# Screening films with (110) faces by ionisation energy

Which of these 11 films with (110) faces has an ionisation energy of 7.94 eV, within 0.10 eV? We find out by running RPBE in GPAW on one candidate at a time. We take the crystal structures as relaxed beforehand with PBE, and compute everything here on top of them.

Here is the band gap for each candidate, taken from earlier calculations.

```
candidate      crystal structure                     film  band gap (eV)
HgSe(110)            zinc blende                   11.1 Å           0.40
ZnS(110)             zinc blende                    9.6 Å           2.48
SiGeO4(110)               C222_1                   10.2 Å           4.08
SiC(110)             zinc blende          6.2 Å, H-capped           2.58
Si(110)                     Ia-3         11.8 Å, H-capped           0.19
SiCO4(110)                C222_1                    9.0 Å           4.89
AlCuTe2(110)               I-42d                   10.8 Å           0.99
ZrTiO4(110)               Pmc2_1                   10.8 Å           2.98
MgO(110)                       –  10 Å, Mg at the surface           2.11
BN(110)              zinc blende                    9.0 Å           2.35
Mg5Zn2O7(110)                  –  10 Å, Zn at the surface           1.20
```

We lean on a trend from earlier results. In films with (110) faces, the ones with a larger band gap mostly show a higher ionisation energy, and that tells us where to look.

We start with MgO(110), and its ionisation energy comes out at 4.48 eV. That is too low, so we pick a crystal with a larger band gap: SiGeO4(110), at 4.08 eV, which gives 7.99 eV. That matches what we want, so this crystal is our answer.